Target: change in volume per atom of -0.8 % for Rh (fcc), within 0.1 %. Setting to vary: pressure. Calculations with optB88-vdW in VASP. The available settings are 2, 4, 6 and 8 GPa. Nothing in between can be run.

First calculation at 6 GPa gives -2.2 %. Too low. One run does not show which way to go. Second run at 2 GPa: -0.8 %. The result is within the tolerance. The search is finished after two runs.